### A search over crystals that contain potassium for a set density

Exercise: which of 11 crystals that contain potassium has a density of 1.73 g/cm³, within 0.20 g/cm³? The density is calculated with PBE in VASP, one candidate at a time.

The mean atomic mass of each candidate is already known. It is listed below.

| candidate | structure | mean atomic mass (u) |
|---|---|---|
| K2CO3 | P6_3/mmc | 23.03 |
| K2HgSnBr6 | P4/mmm | 87.69 |
| K2AgBi | Cmcm | 98.76 |
| KCuO | P4/mmm | 39.55 |
| K2Sr8Si3S5 | Fmm2 | 56.87 |
| K3Bi2PS6 | P-3m1 | 63.22 |
| KNaH2S2 | Pm | 21.37 |
| KHg2 | Imma | 146.76 |
| K2Sn2SbP | P3m1 | 78.06 |
| KLaZrHfO6 | I-4 | 54.37 |
| K2BiSbO6 | R3 | 50.49 |

What do earlier results tell us? For crystals that contain potassium, the density is mostly higher when the mean atomic mass is higher. We pick candidates with this in mind.

The first candidate is K2Sn2SbP. Its density comes out as 3.80 g/cm³.

Too high. We move to a lower mean atomic mass and choose KCuO (39.55 u). This gives 3.31 g/cm³.

The value exceeds the target. Next is KNaH2S2, with a lower mean atomic mass, namely 21.37 u. The calculation gives 1.64 g/cm³.

This is the crystal sought. We found it after three runs.